This page tracks a search through 10 crystals of space group P-6m2 for a band gap of 3.28 eV within 0.30 eV, with each candidate calculated separately in VASP 6.6.1 at the HSE06 level. These calculations start from structures that had already been relaxed with r2SCAN.

We already have the mean atomic mass for all candidates, and it is listed here.

| candidate | mean atomic mass (u) |
|---|---|
| LuGaIn2O6 | 57.03 |
| SnPb | 162.95 |
| ZrSiO4 | 30.55 |
| TiSiO4 | 23.32 |
| Y5GaN6 | 49.86 |
| BaSrO2 | 64.24 |
| Al2SbAs | 62.66 |
| HfSiO4 | 45.10 |
| Sc5GaN6 | 31.55 |
| Ba2CuAuAs2 | 114.17 |

The choice is guided by a pattern seen in earlier results for crystals of space group P-6m2: a higher mean atomic mass mostly comes with a smaller band gap.

Starting with TiSiO4, the band gap is 5.59 eV. Because the result is too high, we choose Al2SbAs next, whose mean atomic mass of 62.66 u is higher. Its value is 0.00 eV. The linear estimate from the last two results is a mean atomic mass of about 39.58 u, so we take HfSiO4, whose mean atomic mass of 45.10 u is nearest among those left. It gives 6.32 eV. Fitting a straight line through the two most recent results gives a mean atomic mass of about 53.55 u, and the nearest remaining candidate, LuGaIn2O6 at 57.03 u, yields 3.18 eV. That matches the target of 3.28 eV closely enough, and this crystal is the one the search was after.